Tuning the band gap of AlGa2As3 (I-4m2) by biaxial strain in the (001) plane

We looked for the biaxial strain in the (001) plane at which the band gap of AlGa2As3 (I-4m2) comes to 0.63 eV, allowing a tolerance of 0.02 eV. Each run used PBE in VASP. Calculations are available only at the following settings: 0, +1, +2 and +3 %.

A first calculation at +3 % yields 0.22 eV. The first run sat at one end of the available settings and its value came out too low. That leaves only the settings on one side, so the next run uses +1 %, which gives 0.50 eV. A straight-line estimate through the last two runs lands at about +0.1 %. Since 0 % is the nearest available setting, that was run next, giving 0.63 eV. The run at 0 % gives 0.63 eV, which lies within tolerance of the target, so the search stops after three runs.